Among 13 nitrogen-doped crystals that contain oxygen, I looked for one with a substitution energy of 4.21 eV, give or take 0.20 eV. Each candidate was calculated separately with r2SCAN in the unnamed plane-wave code.

For each candidate, the change in volume per atom is already available from earlier calculations:

```
candidate	crystal structure	defect	change in volume (%)
MnAlO3	P-1	N-doped, cell of 30 atoms	-0.85
NaLiNb2O6	R3	N-doped, cell of 40 atoms	0.54
MnHO2	P2_1/c	N-doped, cell of 32 atoms	-1.95
SrTiO3	I4/mcm	N-doped, cell of 40 atoms	0.59
Ti2O	CdI2 type	N-doped, cell of 27 atoms	0.19
Y2Ti2O7	Fd-3m	N-doped, cell of 44 atoms	0.58
Ti3O	P-31c	N-doped, cell of 48 atoms	0.09
BaGeB2O6	R-3	N-doped, cell of 40 atoms	0.58
Ga3InO6	Cm	N-doped, cell of 30 atoms	0.83
Na4SeSO8	F222	N-doped, cell of 28 atoms	1.29
Ni3O8	R-3	N-doped, cell of 33 atoms	-0.80
La2MgHfO6	P2_1/c	N-doped, cell of 40 atoms	0.48
Ba2LaRuO6	R-3	N-doped, cell of 30 atoms	0.49
```

What helps here is that, in earlier results for nitrogen-doped crystals that contain oxygen, a larger change in volume per atom has mostly come with a higher substitution energy. So the change in volume per atom can guide which one to check.

N-doped MnHO2 comes first, at 3.25 eV. The value falls short, so the search moves to a larger change in volume per atom. N-doped MnAlO3, with −0.85 %, comes out at 4.07 eV. This one meets the target of 4.21 eV, so the search ends here after two runs.